## Adjusting biaxial strain in the (001) plane to obtain a given band gap for GeSnO4 (P2_1/c)

At which biaxial strain in the (001) plane does the band gap of GeSnO4 (P2_1/c) come to 0.93 eV, within 0.01 eV? I settle this with PBEsol calculations in VASP. The set of settings I can compute is fixed to -1, -0.5, 0, +0.5 and +1 %, and no other setting can be checked.

I begin with a run at 0 % and obtain 1.03 eV.

This is too high. With only one run, I cannot tell which way to go, so I try +0.5 % next. It gives 0.98 eV.

A straight line through the last two runs reaches the target at about +1.00 %. The nearest available setting is +1 %, which gives 0.93 eV.

That meets the target of 0.93 eV within the tolerance, and the search ends after three runs.